The task is to determine the biaxial strain in the (001) plane that brings the strain normal to the plane of AgAu2N (P4/mmm) to 0.629 % ± 0.060 %, by calculations with PBEsol in VASP. No setting other than -1, -0.5, +0.5 and +1 % is available for a run.

A first calculation at −0.5 % yields 0.321 %. The value so far is too low. Since a crystal that is stretched in a plane usually gets thinner across it, the next setting is −1 %. It gives 0.643 %. This meets the tolerance. The search is complete. Exactly 0.629 % would correspond, by interpolation, to about −0.978 %.